The goal is an electronic permittivity of 5.0, within 0.1, found among 10 crystals of space group C2/m that contain oxygen. The electronic permittivity of each candidate is calculated in turn with r2SCAN in the unnamed plane-wave code.

Here is the band gap of each candidate, from earlier calculations.

| candidate | band gap (eV) |
|---|---|
| Al2GaAg3O6 | 1.6 |
| Sc2Ge2O7 | 5.1 |
| Al2Ga2SiO8 | 4.4 |
| Al2O3 | 5.6 |
| Ba2LaTaO6 | 4.1 |
| ThHf2O6 | 5.6 |
| MoPb2O5 | 3.1 |
| LaCO | 3.4 |
| Mg2TiGeO6 | 2.7 |
| CrPb2O5 | 1.9 |

Earlier results for crystals of space group C2/m that contain oxygen show that those with a larger band gap mostly have a lower electronic permittivity. We use this to choose the next candidate. First up is Al2O3, with an electronic permittivity of 3.0. The result is too low. We move to Al2GaAg3O6, whose band gap is smaller at 1.6 eV, and get 5.4. By a linear estimate, the target needs a band gap of about 2.3 eV. Among the remaining crystals, CrPb2O5 is closest at 1.9 eV. Its result is 4.9. This is the crystal we were looking for, so the search stops here.